A value of the biaxial strain in the (001) plane is looked for at which the strain normal to the plane of Fe4AsP (P4mm) lies within 0.20 % of 1.49 %. The calculations are done in SevenNet with SevenNet-0. The choice of settings is limited, since a run can be set up only at -2.4, -1.2, +1.2 and +2.4 %.

A value of -1.94 % is found in the first run, which is made at +2.4 %.

The result obtained so far is too low. This can be corrected by using the fact that a crystal that is stretched in a plane usually gets thinner across it. On that basis -1.2 % is chosen, giving 1.02 %.

Moving in the same direction as before, the next run is made at -2.4 %. This is done because the last step went the right way but not far enough. It gives 2.16 %.

The search ends here without success. Between -2.4 % and -1.2 % there is no further setting, and the target of 1.49 % is passed somewhere between their results, yet both lie outside the tolerance. -1.2 % gives the nearest value, 1.02 %. Interpolating linearly, about -1.7 % would be needed.

A complete list of the runs, in the order in which they were made, is given below.

| strain (%) | normal strain (%) |
|---|---|
| 2.4 | -1.94 |
| -1.2 | 1.02 |
| -2.4 | 2.16 |